**The biaxial strain in the (001) plane at which CuSiO3 (Pmma) reaches the wanted volume per atom**

In this part we want to find the biaxial strain in the (001) plane at which the volume per atom of CuSiO3 (Pmma) reaches 11.15 Å³, within 0.01 Å³. To answer this we ran calculations with r2SCAN+D3(BJ) in VASP. The calculations could be done at -2.4, -1.6, -0.8 and 0 % only.

The first run, at -2.4 %, gives 11.01 Å³. Our current value is too low. From physics we expect that stretching a crystal usually gives it more volume. Following that, we chose -1.6 %, and it gave 11.09 Å³. The linear estimate from the last two runs is about -1.00 %. We used -0.8 %, the nearest available setting, which gives 11.15 Å³. This meets the target of 11.15 Å³ within the tolerance, which ends the search.